A search among crystals of space group P4/mmm for a given minimum direct gap

Among 13 crystals of space group P4/mmm, one with a minimum direct gap of 0.425 eV (tolerance 0.100 eV) is sought. Candidates are calculated one after the other with r2SCAN in VASP 6.6.1.

For each candidate, the formation energy is already known from previous calculations. The values are:

| candidate | formation energy (eV/atom) |
|---|---|
| Ba4Zr5PbO15 | −3.4635 |
| SrCa2AsN | −1.2080 |
| YScAl2N4 | −1.4180 |
| SrCa2SbN | −1.2285 |
| SrCaPCl | −1.8285 |
| CaF2 | −4.0122 |
| Ba2InSbO6 | −2.3933 |
| SrCa2PN | −1.1250 |
| K2TaSbO6 | −2.3663 |
| Sr3Zr2SnO9 | −3.2307 |
| Sr3HfTi2O9 | −3.5552 |
| Pb4TeSe2S | −0.6062 |
| InSb2BrO4 | −1.5056 |

Since earlier results for crystals of space group P4/mmm show that a higher formation energy mostly goes with a smaller minimum direct gap, the formation energy serves as a guide in this search.

We start with YScAl2N4, which gives 0.869 eV.

Since the value is too high, the next candidate is SrCa2PN, with a higher formation energy of −1.1250 eV/atom. Its result is 0.714 eV.

That is above the target, so we choose Pb4TeSe2S, whose formation energy of −0.6062 eV/atom is higher. It gives 0.393 eV.

This crystal therefore meets the requirement, which completes the search.